Finding the pressure at which ZrTi2GeO8 (Cm) reaches a chosen lattice parameter c

This part asks at which pressure the lattice parameter c of ZrTi2GeO8 (Cm) comes to 7.5419 Å, with a tolerance of 0.0040 Å. To answer this, calculations were run with PET-OMat-S in UPET 0.3.1. Calculations can only be carried out at the following settings: 0, 2.5, 5 and 10 GPa.

The search starts at 0 GPa, where the result is 7.6236 Å. At this stage the value is too high. Since pressure usually shortens the lattice parameters, the search moved to 2.5 GPa, and the calculation there gave 7.5993 Å. Following a straight line through the last two points, the target should be reached at about 8.4 GPa. At 10 GPa, the closest setting available, the result is 7.5433 Å. With this value inside the tolerance, the search is finished.

To make the steps easier to follow, every run described above is listed in the table below in the order it was made.

```
pressure (GPa)   c (Å)
0               7.6236
2.5             7.5993
10              7.5433
```